Using r2SCAN in the unnamed plane-wave code, we look for the share of N replaced by O that brings the maximum gap near the Fermi level of Ge3N4 (P6_3/m) to 2.0 eV, allowing a tolerance of 0.1 eV. Calculations are available only at the following settings: 0, 3.12, 6.25 and 12.5 %.

We begin at 3.12 %, where the calculation yields 2.3 eV.

Being above the target, this result calls for a second run to fix the direction. At 0 %, the value is 2.7 eV.

The last two runs, joined by a straight line, point to roughly 5.5 %. At 6.25 %, the closest setting available, the value is 2.0 eV.

With the result now inside the tolerance, the search ends. It required three runs in all.